**Tuning the density of states near the Fermi level of Ti3Co3SiGe2 (P-6) through the biaxial strain in the (0001) plane**

Calculations with PBE in CP2K are used to find the biaxial strain in the (0001) plane at which Ti3Co3SiGe2 (P-6) has a density of states near the Fermi level of 0.89 states/eV per atom, to within 0.01 states/eV per atom. The choice is limited to -2, -1, 0, +1 and +2 %, because runs were possible only at these settings.

A first run at 0 % results in 0.82 states/eV per atom. Because the value is too low and one run gives no direction, a second calculation is done at −2 %. The result is 0.72 states/eV per atom.

A straight line through the last two runs reaches the target at about +1.4 %. The nearest available setting is +1 %, which gives 0.89 states/eV per atom. The difference from the target is within the tolerance, and the search was complete after three runs.